The minimum direct gap across crystals of two elements: a search for one value

The task: find, among 9 crystals of two elements, a crystal whose minimum direct gap is 4.62 eV, within 0.10 eV. Each candidate gets its own r2SCAN+D3(BJ) calculation in GPAW.

We already know the formation energy of each candidate from previous calculations. The values are as follows.

<table>
<tr><th>candidate</th><th>formation energy (eV/atom)</th></tr>
<tr><td>Sb2S3 (C2/m)</td><td>−0.3510</td></tr>
<tr><td>GaN (zinc blende)</td><td>−0.6507</td></tr>
<tr><td>BiBr (C2/m)</td><td>−0.6730</td></tr>
<tr><td>InS (P6_3/mmc)</td><td>−0.7678</td></tr>
<tr><td>SnF4 (I4/mmm)</td><td>−2.6570</td></tr>
<tr><td>Mg2Sn (antifluorite)</td><td>−0.2670</td></tr>
<tr><td>CaO (rock salt)</td><td>−3.2711</td></tr>
<tr><td>LiCl (CsCl type)</td><td>−1.8289</td></tr>
<tr><td>BaO (rock salt)</td><td>−2.7686</td></tr>
</table>

The choice follows a trend seen in earlier results for crystals of two elements. Those with a higher formation energy mostly have a smaller minimum direct gap. First we calculate BaO, which gives a minimum direct gap of 2.35 eV. The value is too low. Next comes CaO, whose formation energy of −3.2711 eV/atom is lower, and it gives 4.61 eV. The result lies within the tolerance of the target, which makes this the crystal we seek.